Density of Zr2HfTiO8 (Pm) as a function of biaxial strain in the (010) plane, and where it meets the target

At what biaxial strain in the (010) plane does the density of Zr2HfTiO8 (Pm) come to 6.519 g/cm³, within 0.006 g/cm³? The runs below, done with PBE in VASP, answer this. Keep in mind that we can run it at -1.5, -1, -0.5 and 0 %, and at no other setting.

I started at 0 %, which gave 6.430 g/cm³.

The value so far is too low. Since stretching a crystal usually lowers its density, the next setting belongs on the side that corrects this, so I tried −1 %, which gives 6.515 g/cm³. This result is close enough to 6.519 g/cm³, so no further runs are needed. The search took two runs in total.